Goal: a change in volume per atom of -2.71 %, within 0.10 %, among 8 zinc-doped crystals. Candidates are calculated singly with PBE+D3 in CP2K. Table: distance to the site's neighbours for each candidate, taken from earlier calculations.

```
candidate  crystal structure                      defect  mean distance to neighbours (Å)
HgS                   P3_221  Zn-doped, cell of 24 atoms                            2.341
InBP2                  P-4m2  Zn-doped, cell of 32 atoms                            2.356
GaAgTe2                I-42d  Zn-doped, cell of 32 atoms                            2.690
Al2GaAsP2               P3m1  Zn-doped, cell of 24 atoms                            2.427
GaIn2P3                 P3m1  Zn-doped, cell of 24 atoms                            2.381
AlBAs2                   R3m  Zn-doped, cell of 28 atoms                            2.461
GaInS2                   R3m  Zn-doped, cell of 28 atoms                            2.449
Li2Si                   R-3m  Zn-doped, cell of 24 atoms                            2.813
```

Guide for the search: in earlier results for zinc-doped crystals, a larger distance to the site's neighbours mostly came with a larger change in volume per atom.

1. We start with Zn-doped GaAgTe2 and obtain 0.29 %.
2. Above the target: the next choice is Zn-doped GaIn2P3, with a smaller distance to the site's neighbours of 2.381 Å, giving -2.68 %.

This crystal is the one sought, and the search ends.